## A search of films with (001) faces by electron affinity

The goal is to find which of 11 films with (001) faces has an electron affinity of 4.452 eV, within 0.100 eV. The electron affinity is calculated with PBEsol in GPAW, one candidate at a time.

Earlier calculations give the band gap for every candidate. We collect them in the following table.

| candidate | crystal structure | film | band gap (eV) |
|---|---|---|---|
| NaAsHF5(001) | – | 8 Å, H at the surface | 5.6 |
| TiO2(001) | Pbcn | 12.2 Å | 2.5 |
| TaFeO4(001) | P2_1/c | 5.1 Å | 0.2 |
| Sb2O3(001) | Pccn | 10.8 Å | 1.9 |
| Sc3Al2N5(001) | – | 11 Å, Al at the surface | 0.2 |
| Na2SO4(001) | Fddd | 9.3 Å | 4.9 |
| SnO2(001) | rutile | 9.6 Å | 0.6 |
| Na3AsS4(001) | I-43m | 10.5 Å | 1.8 |
| Ta3N5(001) | Cmcm | 5.1 Å | 0.7 |
| HfO2(001) | P2_1/c | 10.4 Å | 3.7 |
| Ca3In2As4(001) | Pnnm | 8.7 Å | 0.4 |

Earlier results for films with (001) faces show a trend. Those with a larger band gap mostly have a smaller electron affinity. We use this to guide the choice.

First, Na3AsS4(001) is calculated. The result is 4.220 eV. The value lies below the target. A crystal with a smaller band gap is therefore next. This is SnO2(001), at 0.6 eV. The result is 5.976 eV. The last result is above the target. So I looked for a larger band gap. Ta3N5(001) has a band gap of 0.7 eV and gives 4.482 eV. The target is met by Ta3N5(001), with 4.482 eV. It took three runs to get there.